Calculations with SCAN in VASP are run on 9 crystals that contain nitrogen in turn. The aim is a density of 11.07 g/cm³. The tolerance is 0.30 g/cm³. For all candidates, the mean atomic mass is known in advance. It is listed in the following table.

```json
[
  {"candidate": "GaN (NiAs type)", "mean atomic mass (u)": 41.87},
  {"candidate": "ScAl2InN4 (P4/mmm)", "mean atomic mass (u)": 33.72},
  {"candidate": "VMoN2 (Pmm2)", "mean atomic mass (u)": 43.73},
  {"candidate": "VN (wurtzite)", "mean atomic mass (u)": 32.47},
  {"candidate": "NaCNO (R3m)", "mean atomic mass (u)": 16.25},
  {"candidate": "GaInN2 (P3m1)", "mean atomic mass (u)": 53.14},
  {"candidate": "VWN2 (Pmm2)", "mean atomic mass (u)": 65.70},
  {"candidate": "Nb4CN3 (Pm-3m)", "mean atomic mass (u)": 53.21},
  {"candidate": "AlBN2 (R3m)", "mean atomic mass (u)": 16.45}
]
```

Earlier results cover crystals that contain nitrogen. They show that a higher mean atomic mass mostly comes with a higher density. The workflow uses this to pick candidates.

Candidate one is GaN. It yields 7.24 g/cm³. The value is too low. VWN2 is calculated next, because its mean atomic mass of 65.70 u is higher. The result is 11.71 g/cm³. The value exceeds the target. A crystal with a lower mean atomic mass is chosen next: Nb4CN3, at 53.21 u. It gives 7.98 g/cm³. The search is complete, and it did not find the wanted crystal. Its mean atomic mass should fall between 53.21 u and 65.70 u, given the results and the rule used to choose candidates. No remaining candidate falls there. The closest result, 11.71 g/cm³, belongs to VWN2. This took three runs in all.